## Pressure as a control on the maximum zone-centre phonon frequency without LO shift of ZrPtGe (half-Heusler)

The target is a maximum zone-centre phonon frequency without LO shift of 227.16 cm⁻¹ for ZrPtGe (half-Heusler), within 1.00 cm⁻¹. We calculate with PBEsol in Quantum ESPRESSO 7.5 to locate the pressure that gives it. Runs are available at 0, 3, 6 and 12 GPa and at no other setting.

Our first run uses 0 GPa and returns 212.98 cm⁻¹.

The opening run at the edge of the range returns a value below the target. That leaves settings on one side only, and 6 GPa comes next, with a result of 227.47 cm⁻¹.

The value is close enough to the target, so the search concludes after two runs.

Exactly 227.16 cm⁻¹ would follow, by interpolation between the runs, at about 5.87 GPa.